# Share of Mg replaced by Cd needed for a target bulk modulus of MgZnO2 (R3m)

Task: set the share of Mg replaced by Cd so that the bulk modulus of MgZnO2 (R3m) is 130.99 GPa, within 0.70 GPa. Method: PBEsol. Program: the unnamed code. Calculations can be done at 0, 33.3, 66.7 and 100 % and at no other setting.

Start at 33.3 %. The run gives 127.21 GPa.

Below the target. One point gives no direction. Second run at 0 %: 131.22 GPa. This is close enough. The search stops.